Searching crystals that contain lanthanum for a chosen mean nearest-neighbour distance

Which of 10 crystals that contain lanthanum has a mean nearest-neighbour distance of 3.01 Å, within 0.04 Å? The mean nearest-neighbour distance is calculated for one candidate at a time with MS2 in GPAW 26.7.0. Below, the candidates are listed together with their mean atomic mass, which is known beforehand.

```
candidate  structure  mean atomic mass (u)
KLaSe2          R-3m                  84.0
NaLaSe2         R-3m                  80.0
LaCeTa2S2       P4mm                 117.5
LaGa2         P6/mmm                  92.8
LaHg       CsCl type                 169.8
LaB6           Pm-3m                  29.1
LaAg       CsCl type                 123.4
LaH2F         P6/mmm                  40.0
LaCu2         P6/mmm                  88.7
RbLaSe2         R-3m                  95.6
```

Earlier results for crystals that contain lanthanum show that those with a higher mean atomic mass mostly have a larger mean nearest-neighbour distance. This rule guides the choice of the next candidate.

First, RbLaSe2 is calculated. The result is a mean nearest-neighbour distance of 3.15 Å.

Too high. Following the rule of thumb, we pick KLaSe2, with a lower mean atomic mass of 84.0 u. The result is 3.11 Å.

Linear estimate from the last two results: mean atomic mass about 55.0 u. The nearest remaining candidate, LaH2F at 40.0 u, gives 2.36 Å.

Linear estimate: a mean atomic mass of about 78.1 u. Nearest candidate left: NaLaSe2, with 80.0 u. Result: 3.03 Å.

This crystal meets the target of 3.01 Å within the tolerance. The search ends here, after four runs.